Finding a set substitution energy among cadmium-doped crystals that contain gold

Search over 13 cadmium-doped crystals that contain gold for a substitution energy of 0.79 eV, within 0.08 eV. Method: r2SCAN. Program: the unnamed code. One candidate per run.

Known distance to the site's neighbours, taken from earlier calculations, per candidate:

```
candidate   crystal structure                                                                defect  mean distance to neighbours (Å)
Ag6Au7                   R-3m                                            Cd-doped, cell of 52 atoms                             3.24
AuSn                NiAs type                                            Cd-doped, cell of 32 atoms                             2.93
TiAu2                  I4/mmm                                            Cd-doped, cell of 27 atoms                             2.86
Mg4Ag3Au                Im-3m                                            Cd-doped, cell of 32 atoms                             2.89
SrAuSi3                  I4mm  Cd-doped, +0.75% biaxial strain in the (001) plane, cell of 45 atoms                             2.65
Ni4CuAuSn2               R-3m                                            Cd-doped, cell of 32 atoms                             2.79
CuAu                   P4/mmm                                            Cd-doped, cell of 32 atoms                             2.78
ThAl2Au2               P4/nmm                                            Cd-doped, cell of 30 atoms                             2.67
TiAu                   P4/nmm                                            Cd-doped, cell of 32 atoms                             3.01
NaAu2             cubic Laves                                            Cd-doped, cell of 24 atoms                             3.28
LiAuS                    Fddd                                            Cd-doped, cell of 24 atoms                             2.77
LuAl7Au3                 R-3c                                            Cd-doped, cell of 44 atoms                             2.68
NbAu3Te4                P-43m                                            Cd-doped, cell of 32 atoms                             2.80
```

For cadmium-doped crystals that contain gold, earlier results indicate that the substitution energy is mostly lower where the distance to the site's neighbours is larger. The search uses this to decide which candidate to try.

Run 1 is Cd-doped Ag6Au7. Its substitution energy comes out as -0.34 eV.

Below the target. A smaller distance to the site's neighbours is needed, so Cd-doped TiAu comes next, with 3.01 Å. Its result is 0.78 eV.

This crystal meets the target. Done.